Screen of crystals that contain platinum by bulk modulus

The target is a bulk modulus of 176 GPa, with a tolerance of 4 GPa, among 12 crystals that contain platinum. Each candidate is calculated in turn with SevenNet-0 in SevenNet. Listed below is the formation energy of the candidates, as found in earlier calculations.

| candidate | structure | formation energy (eV/atom) |
|---|---|---|
| MnFeCoPt | Pmmm | -0.08 |
| FeCoPt | Imm2 | -0.14 |
| Pd4PtRuSi3 | Pm | -0.61 |
| Li2Pt4BiAsO8 | P4mm | -0.98 |
| SrNiPt | Imma | -0.41 |
| La2GaPt2As | Imm2 | -1.19 |
| Co3Ni4PtSi4 | Pm | -0.54 |
| Ni3PtSiGe3 | Pm | -0.41 |
| Co2Ni3Pt3 | P4mm | 0.05 |
| FeNi3Pd3Pt | P-4m2 | -0.03 |
| CoPdPt6Si8 | Pm | -0.65 |
| MnNi5PdPt | Pmmm | -0.02 |

Among crystals that contain platinum, a higher formation energy has mostly gone with a higher bulk modulus in earlier results, and the search uses this as a guide. First in line is SrNiPt, with a bulk modulus of 98 GPa. Too low. The search turns to MnNi5PdPt, whose formation energy of -0.02 eV/atom is higher, and finds 173 GPa. That makes it the crystal sought, and the search stops after two runs.